# Adjusting pressure to reach a target change in volume per atom in LiHfTiBiO6 (F-43m)

At which pressure does the change in volume per atom of LiHfTiBiO6 (F-43m) reach -5.0 %, within 0.2 %? Calculations with PBEsol in VASP answer the question. Calculations are available only at 3, 6, 9 and 12 GPa.

The first run, at 3 GPa, gives -1.5 %.

The search began at the end of the range of settings, where the result came out too high. This leaves settings on one side only. With 6 GPa the calculation gives -3.0 %.

The last two runs, joined by a straight line, point to about 10.0 GPa. The nearest setting on offer is 9 GPa. It gives -4.3 %.

By a linear estimate from the last two runs, the target lies at about 10.6 GPa. The closest setting that can be used is 12 GPa, and it gives -5.5 %.

The settings 9 GPa and 12 GPa are neighbours, and the target of -5.0 % lies between their results, yet neither result falls within the tolerance. The closer of the two is 12 GPa, with -5.5 %. A straight line between the two results would reach the target at about 10.8 GPa.